The question here is at which share of In replaced by Al the density of InCuO2 (R-3m) reaches 6.08 g/cm³, within 0.06 g/cm³. We answer it with r2SCAN calculations in the unnamed code. Calculations are possible at 0, 33.3, 66.7 and 100 %, and at no other settings.

The first run, at 0 %, gives 6.39 g/cm³. With the first run at the end of the range already too high, every remaining candidate lies on one side. The workflow picks 66.7 % and obtains 5.70 g/cm³. Drawing a straight line through the last two points puts the target near 30 %. We run at 33.3 %, the closest setting we can use, and get 6.10 g/cm³. The result falls within the tolerance, which completes the search.